The task is to pick, from 8 crystals of four elements, one with a volume per atom of 10.53 Å³, allowing 0.30 Å³ either way. The volume per atom of each candidate is calculated with PBEsol in VASP, one at a time. The mean atomic mass is already known for every candidate and is listed in the table below.

| candidate | structure | mean atomic mass (u) |
|---|---|---|
| Zr2NbVSi4 | Pmm2 | 55 |
| SrTiZn6Ge3 | P-6 | 68 |
| Rb12IBr10Cl | C2/m | 83 |
| TaNbVC3 | I4mm | 60 |
| GaInBN3 | Imm2 | 40 |
| Al4CoNi2Ag | Pmmm | 49 |
| Sc3Al4GaO12 | R3 | 25 |
| Mg2VBO6 | R3 | 21 |

Earlier results for crystals of four elements show that those with a higher mean atomic mass mostly have a larger volume per atom. We used this to guide our choice of candidates.

Our first choice is Al4CoNi2Ag, with a calculated volume per atom of 12.62 Å³. That lies above the target, so we move to GaInBN3, which has a lower mean atomic mass of 40 u. The calculation gives 10.43 Å³. This crystal is therefore the one we set out to find, with 10.53 Å³ as the target, and no further candidates needed checking.